I wanted one of 11 carbon interstitials with a defect formation energy of 5.8 eV, within 0.2 eV. The candidates were calculated one by one with PBEsol in VASP 6.6.1.

Here is the maximum shift of a host atom for each candidate, taken from earlier calculations:

\begin{tabular}{lrrr}
\hline
candidate & crystal structure & defect & max. shift of a host atom (Å) \\
\hline
PtSnTe4 & P2/m & C interstitial, cell of 25 atoms & 1.12 \\
Ta2C & CdI2 type & C interstitial, −1.5\% biaxial strain in the (0001) plane, cell of 28 atoms & 0.15 \\
TaW3Si8 & P4/mmm & C interstitial, cell of 25 atoms & 0.23 \\
HfSi2 & Cmcm & C interstitial, cell of 31 atoms & 0.27 \\
TiN & rock salt & C interstitial, cell of 33 atoms & 1.28 \\
Hf5NbAl2C4 & P3m1 & C interstitial, cell of 37 atoms & 0.17 \\
CuPd3 & I4/mmm & C interstitial, cell of 33 atoms & 0.08 \\
Ta2O5 & Cmmm & C interstitial, cell of 29 atoms & 0.66 \\
TaVN2 & P-6m2 & C interstitial, cell of 37 atoms & 0.69 \\
ScTaB4 & Pmmm & C interstitial, cell of 25 atoms & 0.49 \\
AlPtMo6 & Pm-3 & C interstitial, cell of 33 atoms & 0.39 \\
\hline
\end{tabular}

Earlier results for carbon interstitials show that a larger maximum shift of a host atom mostly goes with a higher defect formation energy, so that's a useful guide for picking the next candidate. First up: the C interstitial in TaW3Si8, with a defect formation energy of 3.8 eV. The value falls short, so the search moves to a larger maximum shift of a host atom. The C interstitial in Ta2O5, with 0.66 Å, comes out at 3.7 eV. The C interstitial in Ta2O5 went in the opposite direction to what the maximum shift of a host atom suggested, so the maximum shift of a host atom is only a rough guide. Since the result is below the target, I picked a crystal with a larger maximum shift of a host atom, the C interstitial in PtSnTe4 with 1.12 Å, and got 3.8 eV. Too low means going to a larger maximum shift of a host atom. For the C interstitial in TiN (maximum shift of a host atom 1.28 Å) the result is 5.8 eV. It's within the tolerance, so this is the one. Total: four runs.